The task is to find the biaxial strain in the (11-20) plane at which MoS2 (P6_3/mmc) has a volume per atom of 17.5 Å³, to within 0.1 Å³. The volume per atom is calculated with LDA in CP2K. We are restricted to runs at -1, 0, +1 and +2 %.

We start at 0 %. The result is 16.9 Å³. It is known that stretching a crystal usually gives it more volume. Since the value so far is too low, this points the search toward +1 %, and that setting gives 17.2 Å³. The linear estimate from the last two runs is about +2.0 %. The closest setting we can use is +2 %, and there the result is 17.5 Å³. This meets the target of 17.5 Å³ within the tolerance, and the search ends.